I want to find the biaxial strain in the (0001) plane at which Nb3MoSeS7 (P3m1) has a mean nearest-neighbour distance of 2.4584 Å, to within 0.0006 Å. The runs use PBE+D3(BJ) in VASP. Runs are possible only at the following settings: 0, +0.5, +1 and +1.5 %.

At +1.5 % the result is 2.4697 Å. So far the result is too high. It is known that stretching a crystal usually moves its atoms apart. That points to +0.5 % as the next setting, and it gives 2.4622 Å.

From the last two runs, a linear estimate gives -0.01 %. The closest setting available is 0 %, and it gives 2.4585 Å. The result is within the tolerance, so no further runs are needed. The search took three runs in total.